One candidate at a time, MACE-MPA-0 calculations in MACE give the formation energy of 16 crystals of space group P312 that contain oxygen until one reaches -1.065 eV/atom, within 0.070 eV/atom.

The volume per atom of every candidate is known from earlier calculations and listed below.

| candidate | volume per atom (Å³) |
|---|---|
| LuTiSO6 | 10.789 |
| Zr4Al2CO | 16.824 |
| Hf3O | 17.255 |
| InAg5BiO6 | 15.438 |
| Ti3O | 13.552 |
| AlGaIn2O4 | 12.932 |
| PbBiSbO6 | 16.086 |
| NbPbAsO6 | 14.340 |
| TaPbAsO6 | 14.341 |
| InAg5PO6 | 13.226 |
| InAg5AsO6 | 13.943 |
| ScTiSO6 | 10.255 |
| LaTiSO6 | 12.212 |
| LuTiTeO6 | 12.654 |
| SrBiAsO6 | 14.779 |
| PbSbPO6 | 13.374 |

Earlier results for crystals of space group P312 that contain oxygen show that a larger volume per atom mostly goes with a higher formation energy. This guides the choice.

PbBiSbO6 comes first, with a formation energy of -1.342 eV/atom.

Too low. A crystal with a larger volume per atom comes next: Zr4Al2CO, at 16.824 Å³. It gives -1.063 eV/atom.

The search ends here, after two runs. This crystal is the one sought.